For NbVO4 (Cmmm), the pressure is varied until the lattice parameter a comes to 6.48 Å, within 0.01 Å. The calculations use PBEsol in VASP 6.6.1. The available settings are 0, 4, 8 and 16 GPa, and runs at any other setting are not possible.

A first calculation at 0 GPa yields 6.57 Å. Value too high. The correction follows from the fact that pressure usually shortens the lattice parameters, so 4 GPa is run next and gives 6.54 Å.

Not yet far enough. The search continues to 16 GPa, where the result is 6.45 Å. With the target between the values at 4 GPa and 16 GPa, the next setting is 8 GPa, which lies between the two. The result is 6.50 Å. No setting meets the tolerance. 8 GPa and 16 GPa are neighbours and bracket the target of 6.48 Å, but neither result is close enough. The closest is 8 GPa, with 6.50 Å. Linear interpolation between the two reaches 6.48 Å at about 11.2 GPa.